A crystal with a cohesive energy of 2.190 eV/atom, within a tolerance of 0.080 eV/atom, is sought among 11 crystals that contain magnesium. Calculations are performed one crystal at a time, with Hartree-Fock in VASP. All structures were relaxed beforehand with r2SCAN, and these geometries were kept for the present calculations.

The mean atomic mass of each candidate is already known and is listed below.

| candidate | structure | mean atomic mass (u) |
|---|---|---|
| MgSe | wurtzite | 52 |
| Mg2PN3 | Cmc2_1 | 20 |
| MgCdTe2 | P-3m1 | 98 |
| CaMgC4 | Cmmm | 19 |
| MgInAsSe | R3m | 73 |
| MgAs2O6 | C2/m | 30 |
| SrMgC4 | Cmmm | 27 |
| MgCdSeS | Pmm2 | 62 |
| MgTe | NiAs type | 76 |
| MgP2O6 | C2/m | 20 |
| SrMg2O3 | Immm | 31 |

For crystals that contain magnesium, earlier results indicate that the cohesive energy is mostly lower where the mean atomic mass is higher. The candidates are chosen on this basis. The search begins with MgCdTe2, giving 1.349 eV/atom. As the last result is too low, MgInAsSe, with a lower mean atomic mass (73 u), was calculated next and gave 1.999 eV/atom. Joining the last two results by a straight line, the target corresponds to a mean atomic mass of approximately 66 u. The calculation for MgCdSeS, the nearest remaining candidate at 62 u, gave 2.200 eV/atom. This crystal reproduces 2.190 eV/atom within the tolerance and is therefore the one that was looked for.